### Which of the crystals of space group C2/m that contain carbon has the wanted formation energy?

We search 11 crystals of space group C2/m that contain carbon for a formation energy of 0.392 eV/atom, within 0.080 eV/atom, using PET-OMAD-S calculations in UPET, one candidate after another. From earlier calculations, the mean nearest-neighbour distance is already known for each candidate:

| candidate | mean nearest-neighbour distance (Å) |
|---|---|
| Ta2Nb3VC6 | 2.16 |
| Hf3CN2 | 2.25 |
| ZrHfC2 | 2.31 |
| Ta2NbC3 | 2.21 |
| Ta2Nb3WC6 | 2.20 |
| Zr6CN5 | 2.27 |
| Ta2WC3 | 2.19 |
| Si5C | 2.11 |
| W6C5 | 2.14 |
| GeSn2C3 | 1.83 |
| Ge4C | 2.10 |

The choice is guided by earlier results for crystals of space group C2/m that contain carbon, where a lower formation energy is mostly found together with a larger mean nearest-neighbour distance.

Starting with GeSn2C3, the result is 0.877 eV/atom. That is too high, so the next candidate should have a larger mean nearest-neighbour distance: Ge4C, with 2.10 Å. It gives 0.344 eV/atom. That is close enough to 0.392 eV/atom: Ge4C gives 0.344 eV/atom, and two runs were needed.